Calculations with PBE+SOC (SIESTA) are used to find the biaxial strain in the (0001) plane that brings the band gap of MgCdTe2 (P3m1) to 1.286 eV, within 0.001 eV. Geometries were taken from a preceding PBEsol relaxation. Calculations are available only at the following settings: -1.5, -0.75, 0, +0.75 and +1.5 %.

An initial run at 0 % gives 1.266 eV. The result is below the target. A single run does not indicate the direction, so -0.75 % is tested next, giving 1.283 eV. The change was in the right direction but insufficient. Continuing to -1.5 % gives 1.288 eV. The search terminates with no qualifying setting. Between the neighbouring settings -1.5 % and -0.75 % the result crosses the target of 1.286 eV, but both values miss it by more than the tolerance. -1.5 % comes closest with 1.288 eV, and linear interpolation locates the target at roughly -1.20 %.